## A search among crystals of space group P-62m for a prescribed Debye temperature

Objective: one of 8 crystals of space group P-62m with a Debye temperature of 430 K, to within 7 K. Method: PET-OMat-S in UPET 0.3.1, one candidate per run.

The volume per atom of the candidates, known from previous calculations, is listed below.

```
candidate    volume per atom (Å³)
LaCdIr                       23.4
NiIrSi                       12.4
YAlPt                        19.9
Zr3Co3SiGe2                  15.3
NbWSi                        15.7
Li6CoSn2                     17.9
Ta6Si2B                      15.5
Ti3Nb3SiGe2                  16.4
```

Candidates are ordered using a trend found earlier for crystals of space group P-62m, in which a larger volume per atom mostly goes with a lower Debye temperature.

Starting with Ta6Si2B, the Debye temperature is 392 K. The value falls short of the target. Zr3Co3SiGe2, whose volume per atom is smaller at 15.3 Å³, is calculated next. It gives 425 K. Zr3Co3SiGe2 meets the target with 425 K (target 430 K), after two runs.